The aim is to establish, by PBEsol calculations in the unnamed plane-wave code, the pressure at which the c-axis product of resistivity and mean free path of Al3Pt2 (P-3m1) equals 27.209 ×10⁻¹⁶ Ω m² to within 0.070 ×10⁻¹⁶ Ω m². Calculations can only be run at the following settings: 0, 5, 10 and 20 GPa.

We began at 0 GPa, which gives 27.569 ×10⁻¹⁶ Ω m². Because the first setting was at the edge of the range and its value was too high, the remaining settings all lie in one direction. 5 GPa follows and returns 27.167 ×10⁻¹⁶ Ω m². That is close enough to the target, and the search stops at this point. By interpolation between the runs, the value would be exactly 27.209 ×10⁻¹⁶ Ω m² at roughly 4.48 GPa.